**Picking one of the films with (0001) faces by its ionisation energy**

Here we search among crystals. There are 10 films with (0001) faces to choose from. We want an ionisation energy of 2.965 eV (within 0.100 eV). Each calculation uses GPAW with LDA and covers one candidate. Before we start, here is the mean nearest-neighbour distance of each candidate, taken from earlier calculations.

```json
[
  {"candidate": "Ge3N4(0001)", "crystal structure": "P6_3/m", "film": "6.1 Å", "mean nearest-neighbour distance (Å)": 1.7834},
  {"candidate": "Na3Bi(0001)", "crystal structure": "P6_3/mmc", "film": "9.6 Å", "mean nearest-neighbour distance (Å)": 3.0734},
  {"candidate": "GeS2(0001)", "crystal structure": "P3_221", "film": "9.2 Å", "mean nearest-neighbour distance (Å)": 2.1666},
  {"candidate": "Ga2O3(0001)", "crystal structure": "R-3c", "film": "4.5 Å", "mean nearest-neighbour distance (Å)": 1.8452},
  {"candidate": "LuOF(0001)", "crystal structure": "R-3m", "film": "18.6 Å", "mean nearest-neighbour distance (Å)": 2.2257},
  {"candidate": "In2S3(0001)", "crystal structure": "R-3c", "film": "11.6 Å", "mean nearest-neighbour distance (Å)": 2.5347},
  {"candidate": "Te(0001)", "crystal structure": "P3_121", "film": "6.0 Å", "mean nearest-neighbour distance (Å)": 3.0000},
  {"candidate": "KMo3S3(0001)", "crystal structure": "P6_3/m", "film": "4.4 Å", "mean nearest-neighbour distance (Å)": 2.4802},
  {"candidate": "GeO2(0001)", "crystal structure": "P3_121", "film": "9.4 Å", "mean nearest-neighbour distance (Å)": 1.7487},
  {"candidate": "Bi(0001)", "crystal structure": "R-3m", "film": "3.8 Å", "mean nearest-neighbour distance (Å)": 3.0469}
]
```

We can use a trend seen in films with (0001) faces. Those with a larger mean nearest-neighbour distance mostly have a lower ionisation energy. We start with LuOF(0001). The result is 6.864 eV. Too high, so the next pick has a larger mean nearest-neighbour distance. That is Na3Bi(0001), at 3.0734 Å, and it comes out at 3.031 eV. This crystal is the one we were looking for.